## Strain along [1-100] under uniaxial stress needed for a chosen volume per atom in ZrAl4C4 (P-3m1)

The volume per atom of ZrAl4C4 (P-3m1) should come to 11.67 Å³, within 0.01 Å³. I search over the strain along [1-100] under uniaxial stress, with r2SCAN in the unnamed plane-wave code. My choice is limited to -2, -1, 0, +1 and +2 %.

Starting point 0 %. Result: 11.80 Å³. The value so far is too high. Since stretching a crystal usually gives it more volume, I moved to -1 %, which gave 11.74 Å³. A linear estimate gives about -2.2 %. I take -2 %, the nearest setting, and get 11.67 Å³. That is within the tolerance, so I stop here.